Target: a mean nearest-neighbour distance of 1.8408 Å for Si3SnO8 (Cmmm), with a tolerance of 0.0020 Å. The setting to vary is the strain along [100] under uniaxial stress, and the calculations use rigid-ion Morse in LAMMPS. We can only run the calculations at -1.2, 0, +1.2 and +2.4 %.

First setting: 0 %. Result: 1.8301 Å. Our value is too low, and stretching a crystal usually moves its atoms apart. The search therefore moves to +2.4 %, where we get 1.8525 Å. A straight line through the last two runs reaches the target at about +1.1 %. The nearest available setting is +1.2 %, which gives 1.8412 Å. That is within the tolerance, and the search ends after three runs.

For reference, here are all the runs from this search, in the order they were carried out:

| strain (%) | mean nearest-neighbour distance (Å) |
|---|---|
| 0 | 1.8301 |
| 2.4 | 1.8525 |
| 1.2 | 1.8412 |